Our question is which of 11 crystals that contain tellurium has a minimum direct gap equal to 0.889 eV, within a tolerance of 0.100 eV. We answer it by calculating one candidate at a time, with SCAN in GPAW. Before these calculations were made, the structures were relaxed with r2SCAN.

To guide the search we use the mean atomic mass, which is known for each candidate and shown in the following table.

| candidate | structure | mean atomic mass (u) |
|---|---|---|
| MgTe | NiAs type | 76.0 |
| CaMg2CdTe4 | Cm | 88.9 |
| Cd4TeSe3 | Cm | 101.8 |
| ZnTe | wurtzite | 96.5 |
| ZnCdTe2 | P3m1 | 108.2 |
| Cs2TeCl6 | Fm-3m | 67.3 |
| K2Te | antifluorite | 68.6 |
| Ge6Te3Se2S | C2/m | 84.0 |
| ZnBeTeS | Cm | 58.5 |
| InTe | I4/mcm | 121.2 |
| MgZn2TeSe2 | P3m1 | 73.4 |

For crystals that contain tellurium, earlier results suggest a simple rule: where the mean atomic mass is higher, the minimum direct gap is mostly smaller. We let this rule guide the search.

A first calculation is made for Ge6Te3Se2S. The result is 0.257 eV. The result lies below the target. We therefore turn to MgZn2TeSe2, which has a lower mean atomic mass of 73.4 u, and obtain 0.932 eV. This crystal meets the target within the tolerance, which concludes the search.